# A crystal with a target shear modulus among crystals of space group R-3m that contain nitrogen

Which of 11 crystals of space group R-3m that contain nitrogen has a shear modulus of 46.2 GPa, within 4.0 GPa? I worked through them one at a time with PET-OMAD-S calculations in UPET 0.3.1.

From earlier calculations I already had the formation energy of each candidate:

```
candidate,formation energy (eV/atom)
TaNbCN,-0.973
Hf3Sn3N8,-0.840
Hf3Si3N8,-1.210
Hf3Ge3N8,-0.842
Hf3NbN4,-1.748
Sc4InN5,-1.631
Zr3Ge3N8,-0.753
Pb2HN,0.490
Sc8AlInN10,-1.768
YHfN2,-1.986
CdCN2,0.035
```

I chose the next candidate using a trend from earlier results: for crystals of space group R-3m that contain nitrogen, a higher formation energy mostly means a lower shear modulus.

I began with Zr3Ge3N8. Its shear modulus comes out at 111.5 GPa. Since the value is too high, the next choice is Pb2HN, whose formation energy is higher at 0.490 eV/atom. The result is 45.0 GPa. This crystal is the one I was searching for.